## Finding the share of Pt replaced by Pd at which Cs2Pt3S4 (Fmmm) reached a chosen density

Using PBEsol in VASP 6.6.1, we searched for the share of Pt replaced by Pd at which the density of Cs2Pt3S4 (Fmmm) came to 5.64 g/cm³, within 0.09 g/cm³. Calculations could be done only for the settings 0, 33.3, 66.7 and 100 %, and no values between or beyond these were available.

The first setting tried was 0 %, and the result was 6.84 g/cm³. Since the first run had been at the end of the available settings and its value was too high, the remaining candidates all lay on one side. Running 33.3 % next gave 6.26 g/cm³. From a straight line through the two most recent runs, the target lay at about 69 %. The next run was made at 66.7 %, the nearest available setting, and gave 5.67 g/cm³. This was within the tolerance of the target, so the search ended.